### The pressure at which YCl3 (P6_3/m) has the wanted band gap

Goal: find the pressure at which YCl3 (P6_3/m) has a band gap of 4.040 eV (±0.009 eV). All runs used vdW-DF-C09 in SIESTA. Geometries come from an earlier relaxation with r2SCAN. Runs are only available at 0, 1, 2 and 3 GPa.

A first run at 0 GPa gives 3.852 eV. Since the starting run used an extreme setting and fell short, everything left lies on one side of it. 1 GPa is next and gives 3.950 eV. A straight line through the last two runs reaches the target at about 1.9 GPa. The nearest available setting is 2 GPa, which gives 4.004 eV. Drawing a straight line through the last two results gives about 2.7 GPa. At 3 GPa, the closest setting, the result is 4.039 eV. Close enough to 4.040 eV, so that ends the search after four runs.